**Biaxial strain in the (0001) plane required for a target minimum direct gap in K2NaCl3 (P-3m1)**

At which biaxial strain in the (0001) plane does the minimum direct gap of K2NaCl3 (P-3m1) come to 6.44 eV, within 0.01 eV? Calculations with HSE06@PBE in GPAW 26.7.0 are used to answer this. All structures had previously been relaxed with PBEsol. Results can be obtained for -1.5, -0.75, 0, +0.75 and +1.5 %, and for no setting in between or beyond.

A first run at +1.5 % yields 6.34 eV. Starting from an extreme setting gave a value that is too low. That leaves settings on one side only, and the next run, with +0.75 %, gives 6.39 eV. A linear estimate based on the last two runs gives roughly 0.00 %. The next run uses 0 %, nearest to that, and yields 6.44 eV. This is within the tolerance, and the search ends here.